**Value of strain along [001] under uniaxial stress giving a required band gap for Ba2TiSnO6 (Pmm2)**

For Ba2TiSnO6 (Pmm2), the strain along [001] under uniaxial stress is varied until the band gap is 1.665 eV within 0.007 eV. All runs use PBE in Quantum ESPRESSO 7.5. Calculations can be run at -1.6, -0.8, 0, +0.8 and +1.6 % only.

The first run, at 0 %, gives 1.702 eV. The result lies above the target, and a single run gives no direction. The run at -0.8 % gives 1.736 eV. The last two runs, joined by a straight line, put the target at about +0.87 %. The run at +0.8 %, nearest available, gives 1.669 eV. The result is within the tolerance, and the search stops.